Below, 13 crystals that contain lithium are examined one at a time until one has a minimum direct gap within 0.10 eV of 3.52 eV. Each minimum direct gap is calculated with PBE in CP2K. The structures used here are not relaxed with the same method. They were relaxed earlier with LDA.

Before the search, we already know the mean atomic mass of each candidate, as listed below.

| candidate | structure | mean atomic mass (u) |
|---|---|---|
| Li2TaNbO6 | P4/mmm | 38 |
| LiAsSe2 | Cm | 60 |
| Li8GeO6 | P6_3cm | 15 |
| LiNbO3 | R-3c | 30 |
| LiPSe2 | Cm | 49 |
| Li2TaNbO6 | C2 | 38 |
| Li2TaSbO6 | C2/m | 41 |
| Li2TeO3 | Cc | 32 |
| Li2SnBiAsS6 | P3 | 55 |
| Li2TaNbO6 | R-3 | 38 |
| Li2TaVO6 | C2/m | 34 |
| LiNbO3 | R3c | 30 |
| LiTaO3 | R-3c | 47 |

We rely on a trend seen in earlier results for crystals that contain lithium. Those with a higher mean atomic mass mostly have a smaller minimum direct gap.

1. Starting with Li2TaNbO6 (C2), we obtain 3.85 eV.
2. The value is too high, which points to a higher mean atomic mass. The next choice, Li2TaSbO6 at 41 u, yields 3.45 eV.

This is the crystal we were looking for, and the search ends here.